For ZrB2 (P6/mmm), the pressure that brings the lattice parameter a to 3.1454 Å within 0.0020 Å was sought through calculations with r2SCAN in GPAW 26.7.0. Results can be obtained at 0, 2.5, 5, 7.5 and 10 GPa, and at no other settings.

The search was begun at 0 GPa, where 3.1658 Å was obtained. Because pressure usually shortens the lattice parameters, a value that is too high indicates on which side the next setting should lie. Accordingly, 2.5 GPa was tried, with a result of 3.1559 Å. A straight line through the last two runs reaches the target at about 5.2 GPa. The nearest available setting, 5 GPa, gave 3.1463 Å. The value agrees with the target of 3.1454 Å within the tolerance, and the search was therefore stopped after three runs.

The table below gives every run in the sequence in which it was carried out.

| pressure (GPa) | a (Å) |
|---|---|
| 0 | 3.1658 |
| 2.5 | 3.1559 |
| 5 | 3.1463 |